**Selecting from crystals that contain hafnium by Young's modulus**

One candidate at a time, the Young's modulus is calculated with MACE-MPA-0+D3(BJ) in MACE until one of 10 crystals that contain hafnium gives 175.63 GPa within 8.00 GPa.

Earlier calculations give the following mean nearest-neighbour distance for the candidates.

```
candidate     structure  mean nearest-neighbour distance (Å)
ZrHfSeO3           Pmm2                               2.1260
Hf4SeS7            P3m1                               2.5435
Zr3HfS8            C2/c                               2.5032
Hf2GeN2O3        Cmc2_1                               1.9895
HfPtSe4            P2/m                               2.5796
HfGe2SnO8          Cmm2                               1.9378
Hf2TiVO8             Cm                               1.9012
Hf2BrN2Cl           R3m                               2.3453
BaSrHfTiO6       P4/mmm                               2.1629
Zr3Hf3Si2O16         C2                               1.8910
```

Guide for the search: in crystals that contain hafnium, earlier results pair a larger mean nearest-neighbour distance mostly with a lower Young's modulus.

1. Run 1: Hf2BrN2Cl. Result 64.15 GPa.
2. Since the value is below the target, HfGe2SnO8 follows, with its smaller mean nearest-neighbour distance of 1.9378 Å. It gives 262.10 GPa.
3. A linear estimate through the last two points gives a mean nearest-neighbour distance of about 2.1158 Å. Candidate ZrHfSeO3 (2.1260 Å) is nearest and gives 111.22 GPa.
4. Linear estimate from the last two results: mean nearest-neighbour distance about 2.0457 Å. Closest remaining candidate Hf2GeN2O3 (1.9895 Å) gives 173.02 GPa.

This crystal is the one sought. Search complete.